Which of 8 crystals that contain osmium has a Young's modulus of 252 GPa, within 5 GPa? The Young's modulus is calculated for one candidate at a time with r2SCAN in the unnamed code.

For each candidate, the formation energy is already known from earlier calculations:

```
candidate,formation energy (eV/atom)
Ba2AlOsO6 (Fm-3m),-2.54
OsTeSe (Pmn2_1),-0.18
Ba2AlOsS6 (Fm-3m),-1.17
Ba2AlOsSe6 (Fm-3m),-0.94
OsPb (P2_13),1.09
Ba2InOsO6 (Fm-3m),-2.22
ThOs2Ge2 (I4/mmm),-0.50
Ba2GaOsO6 (Fm-3m),-2.25
```

The choice is guided by a trend seen in earlier results for crystals that contain osmium: those with a higher formation energy mostly show a lower Young's modulus. For the first candidate, OsTeSe, the result is 223 GPa. To bring the value up, a crystal with a lower formation energy is chosen: ThOs2Ge2, at -0.50 eV/atom. It gives 217 GPa. The result for ThOs2Ge2 moved away from the target, against the rule of thumb, so the formation energy is not all that counts. The search continues. To bring the value up, a crystal with a lower formation energy is chosen: Ba2AlOsSe6, at -0.94 eV/atom. It gives 64 GPa. This step, to Ba2AlOsSe6, went against the rule of thumb and away from the target. The formation energy is therefore not everything, and the search continues. Since the value is too low, the search turns to a lower formation energy, choosing Ba2AlOsO6 (-2.54 eV/atom). It gives 255 GPa. Ba2AlOsO6 meets the target with 255 GPa. The search took four runs.